I searched for the number of layers at which the minimum direct gap of PtO2 (CdI2 type) is 3.50 eV, give or take 0.01 eV, using HSE06@PBE in GPAW. These calculations start from structures that had already been relaxed with r2SCAN+D3(BJ). Only 1, 2, 3 and 4 layers are available as settings for these runs.

At 1 layer, the first result was 3.76 eV. After the first result came back too high at an end of the range, the search could only go one way. 3 layers was next in line and returned 3.53 eV. Right direction, not far enough. Going on to 4 layers gave 3.50 eV. This lands close enough to the target of 3.50 eV, and the search ended after three runs.